The aim is to find, among 9 crystals of two elements, one with a linear thermal expansion coefficient at 300 K of 13 ×10⁻⁶/K, within 1 ×10⁻⁶/K. Candidates are calculated one by one with PBEsol in VASP 6.6.1.

From earlier calculations, the bulk modulus values are as follows.

```
candidate  structure  bulk modulus (GPa)
LuPd       CsCl type               112.6
ZrOs       CsCl type               228.7
TiB2          P6/mmm               265.6
Ni2Si         I4/mmm               185.4
LuHg       CsCl type                81.8
TaSb2           C2/m               113.7
InO           I4/mmm                92.0
BaNa2       P6_3/mmc                 9.1
Zr3Sn          Pm-3n               111.4
```

The choice follows a trend seen in earlier results for crystals of two elements: where the bulk modulus is higher, the linear thermal expansion coefficient at 300 K is mostly smaller.

1. The search starts with ZrOs, which gives 6 ×10⁻⁶/K.
2. The result falls short of the target. Next is a crystal with a lower bulk modulus, Ni2Si (185.4 GPa), which gives 8 ×10⁻⁶/K.
3. Linear estimate: bulk modulus about 77.2 GPa. Nearest remaining candidate: LuHg, at 81.8 GPa. Result: 13 ×10⁻⁶/K.

This is the crystal sought, and the search ends.